### Adjusting pressure to reach a set volume per atom in Li2BiSbS4 (Pmma)

Runs with r2SCAN in VASP 6.6.1 were made to find the pressure at which Li2BiSbS4 (Pmma) had a volume per atom of 20.48 Å³, within 0.03 Å³. Runs were possible only at the following settings: 0, 0.5, 1 and 1.5 GPa.

The search began at 0 GPa, which gave 20.72 Å³. The run left the value too high. As pressure lowers the volume per atom, the setting was moved to 0.5 GPa, and the result was 20.55 Å³. The direction was right but the distance too short, so 1 GPa was tried next and gave 20.39 Å³. Between the neighbouring settings 0.5 GPa and 1 GPa the result crossed the target of 20.48 Å³, but neither setting gave a value within the tolerance, so no setting was found. The closest was 0.5 GPa at 20.55 Å³. On a straight line between the two results, the target was reached at about 0.72 GPa.